# Adjusting biaxial strain in the (0001) plane to bring SiGe (wurtzite) to a target mean nearest-neighbour distance

Target for SiGe (wurtzite): a mean nearest-neighbour distance of 2.425 Å, within 0.001 Å. I vary the biaxial strain in the (0001) plane and calculate each setting with r2SCAN in VASP. I can only run the calculations at 0, +1.2, +2.4 and +3.6 %.

The first setting I try is +2.4 %. Result: 2.421 Å. The last result is too low, and stretching a crystal usually moves its atoms apart. I therefore chose +3.6 % as the next setting. Result: 2.425 Å. Close enough to 2.425 Å. I stop the search after two runs.